Finding the pressure at which Ta2Nb3N5 (C2/m) reaches a chosen mean nearest-neighbour distance

The task in this exercise is to find the pressure that brings the mean nearest-neighbour distance of Ta2Nb3N5 (C2/m) to 2.149 Å, to within 0.001 Å, using r2SCAN as implemented in the unnamed code. Calculations are available only at the following settings: 0, 4, 8, 12 and 16 GPa.

Starting at 8 GPa, the calculation yields 2.142 Å.

The value so far is too low. Because pressure usually brings the atoms closer together, the next setting should lie on the side this indicates, so we try 4 GPa. It gives 2.149 Å. This is within the tolerance, so the search ends.